### Selecting from crystals that contain antimony by elastic constant C12

We seek, among 10 crystals that contain antimony, one with an elastic constant C12 of 51.3 GPa (tolerance 0.5 GPa). Candidates are calculated one by one with LDA in SIESTA.

From earlier calculations, the volumes per atom of the candidates are as follows.

| candidate | volume per atom (Å³) |
|---|---|
| SiPbSbAs (R3m) | 31.97 |
| Ca2SbI (P3m1) | 36.19 |
| BiSbSe3 (R3m) | 26.84 |
| Na6BiSb (P-6m2) | 28.13 |
| GaInSb2 (R3m) | 31.11 |
| Ca4SbPO (I4mm) | 22.45 |
| BiSbTe3 (R3m) | 31.90 |
| Ba4Sb2O (I4/mmm) | 33.96 |
| BiSbS3 (R3m) | 23.81 |
| VGe2Sb (R3m) | 19.14 |

We are guided by earlier results for crystals that contain antimony: where the volume per atom is larger, the elastic constant C12 is mostly lower.

The first candidate is Ca4SbPO. Its elastic constant C12 comes out at 32.0 GPa.

Too low, so VGe2Sb is tried next, with its smaller volume per atom of 19.14 Å³. Result: 51.6 GPa.

The result agrees with the target of 51.3 GPa within the tolerance, so this is the crystal sought.